The band gap of 10 crystals that contain oxygen is computed candidate by candidate at the PBE+D3(BJ) level in GPAW 26.7.0 until a value of 2.043 eV within 0.100 eV is obtained. The geometries used here were obtained from an earlier relaxation with PBEsol. The table below lists the previously known mean atomic mass of each candidate.

\begin{tabular}{lr}
\hline
candidate & mean atomic mass (u) \\
\hline
MgZn4O5 (P6\_3mc) & 36.58 \\
MgCO3 (R-3c) & 16.86 \\
K2Na2I2O (I4/mmm) & 56.28 \\
KNa2AsO4 (I-42m) & 28.00 \\
ZnO (zinc blende) & 40.69 \\
AlGa2InO6 (Cm) & 37.72 \\
SnO2 (P6\_222) & 50.24 \\
CsAgO (I4/mmm) & 85.59 \\
MgCdO2 (P4/mmm) & 42.18 \\
Mg6SO5 (P2/m) & 21.49 \\
\hline
\end{tabular}

Candidates are selected on the basis that, for crystals that contain oxygen, earlier results mostly link a higher mean atomic mass with a smaller band gap.

K2Na2I2O is calculated first and gives 1.496 eV. The value falls short of the target, so a candidate with a lower mean atomic mass is chosen. For SnO2 (50.24 u), 2.010 eV is obtained. With this value, the target of 2.043 eV is reached, and this crystal was taken as the answer after two runs.